Which of 9 crystals of space group P-4m2 has a density of 12.279 g/cm³, within 0.200 g/cm³? The density is calculated for one candidate at a time, with PBEsol in GPAW.

Known values of the mean atomic mass for all candidates:

| candidate | mean atomic mass (u) |
|---|---|
| CsKZnSe2 | 79 |
| Cd2SO | 68 |
| SiSn2Pb | 118 |
| Y3Si2F | 57 |
| Pt2NCl | 110 |
| Zn4Te3Se | 90 |
| Zn2SeO | 56 |
| Hf3VO8 | 60 |
| Ca2FeMoSi2 | 48 |

We choose by mean atomic mass. For crystals of space group P-4m2, a higher mean atomic mass has mostly gone with a higher density. We begin with Ca2FeMoSi2 and get 4.085 g/cm³. The result is below the target. We pick a crystal with a higher mean atomic mass. This is Pt2NCl, at 110 u. It gives 12.152 g/cm³. This is the crystal we were looking for.